**TiRu (CsCl type): pressure required for a target maximum zone-centre phonon frequency without LO shift**

The maximum zone-centre phonon frequency without LO shift of TiRu (CsCl type) is to be brought to 232 cm⁻¹ (tolerance 1 cm⁻¹) by varying the pressure. Each run uses PBE in ABINIT 10.8.3. The calculations can be done at 0, 3, 6 and 9 GPa and at no other settings.

Initial setting 0 GPa. Result: 219 cm⁻¹. The starting setting was the end of the available range, and its value was too low. The search can move in one direction only. Next: 3 GPa, giving 226 cm⁻¹. A linear estimate gives about 5.6 GPa. Run at 6 GPa, nearest possible: 233 cm⁻¹. That meets the target 232 cm⁻¹ within tolerance. Search stopped after three runs.